**Crystals of space group P4mm: screening by mean nearest-neighbour distance**

Among 12 crystals of space group P4mm, one with a mean nearest-neighbour distance of 3.0736 Å within 0.0200 Å is sought. SevenNet-l3i5 calculations in SevenNet 0.13.0 treat one candidate at a time.

The mean atomic mass is already known for each candidate:

| candidate | mean atomic mass (u) |
|---|---|
| Ni3PtSi2Ge2 | 71.6 |
| Ni2PdSi3 | 51.3 |
| Mn2Cu2AsP | 57.1 |
| Cs2Sn2Br3Cl3 | 84.9 |
| TiAlNiRu | 58.7 |
| CoNiPd2Si4 | 55.4 |
| Ti3SiCN3 | 28.2 |
| PbZrO3 | 69.3 |
| CdFeCoPb | 108.6 |
| Fe2Ni3Ag3 | 76.4 |
| MnFeNi9Pt | 69.5 |
| TiPbTeO2 | 82.9 |

Among crystals of space group P4mm, a higher mean atomic mass has mostly gone with a larger mean nearest-neighbour distance in earlier results. The choice of the next candidate relies on this, within crystals of space group P4mm only. Starting with TiAlNiRu, the calculated mean nearest-neighbour distance is 2.5893 Å. The result falls short of the target. Next is Cs2Sn2Br3Cl3, whose mean atomic mass is higher at 84.9 u, and it gives 3.0723 Å. This crystal is the one that was looked for. No further candidates are checked.